Target mean nearest-neighbour distance of C (single layer): determination of the biaxial strain in its plane

The biaxial strain in its plane is sought at which C (single layer) has a mean nearest-neighbour distance of 1.4406 Å within 0.0020 Å. Each run is an r2SCAN calculation in GPAW. Settings other than -0.8, 0, +0.8 and +1.6 % are not available.

The search begins at 0 %, giving 1.4172 Å. Because stretching a crystal usually moves its atoms apart, a value that is too low calls for a move to +1.6 %. That setting gives 1.4399 Å. The target 1.4406 Å is met within the tolerance, which ends the search after two runs.